Which pressure gives Ba2ZrTiO6 (P4/mmm) a mean nearest-neighbour distance of 2.132 Å, within 0.002 Å? We answer this with PBEsol calculations in VASP 6.6.1. We treat the settings as a discrete list: 0, 3, 6 and 12 GPa. A run at any value outside this list is not possible.

We begin at 0 GPa, which gives 2.175 Å. So far the result is too high. We know that pressure usually brings the atoms closer together. This points us to 6 GPa, and the run there gives 2.152 Å. We fit a straight line to the last two runs and read off about 11.2 GPa. The run at 12 GPa, nearest to that, gives 2.133 Å. The result matches 2.132 Å within the tolerance, which ends the search.